Calculations with PET-OMAD-S in UPET 0.3.1 determine the surface energy of 10 films that contain magnesium, one at a time, until one comes to 0.332 J/m², within 0.050 J/m². Below is the mean nearest-neighbour distance of each candidate, taken from earlier calculations.

```
candidate         crystal structure    film  mean nearest-neighbour distance (Å)
MgCdTe2(11-20)                  R3m   6.9 Å                                2.753
MgF2(001)                      Pa-3   5.0 Å                                1.925
MgSe(11-20)                wurtzite   6.3 Å                                2.516
Mg2SiSnN4(100)                  I-4   4.7 Å                                1.899
Mg3Zn2O5(001)                  Immm  22.7 Å                                2.085
MgSc2GeO6(010)               P2_1/c   5.3 Å                                1.893
Mg3P2(0001)                   P-3m1  13.0 Å                                2.559
Mg2Sn2As3(11-20)                R3m   4.0 Å                                2.701
SrMgSe2(110)                 P4/mmm  14.8 Å                                2.817
MgTe(110)                 rock salt   8.4 Å                                2.785
```

Earlier results for films that contain magnesium show that those with a larger mean nearest-neighbour distance mostly have a lower surface energy. This trend guided the choice of candidates.

1. The search starts with MgSc2GeO6(010), which gives 1.363 J/m².
2. Too high, so the search moves to a larger mean nearest-neighbour distance. Mg2Sn2As3(11-20), with 2.701 Å, gives 0.450 J/m².
3. The last two results, joined by a straight line, point to a mean nearest-neighbour distance of about 2.805 Å. SrMgSe2(110), at 2.817 Å, is the closest left and gives 0.221 J/m².
4. By a straight line through the two latest results, the target lies near a mean nearest-neighbour distance of 2.761 Å. The nearest remaining candidate is MgCdTe2(11-20), with 2.753 Å, which gives 0.321 J/m².

This is the crystal that was looked for, and the search ends.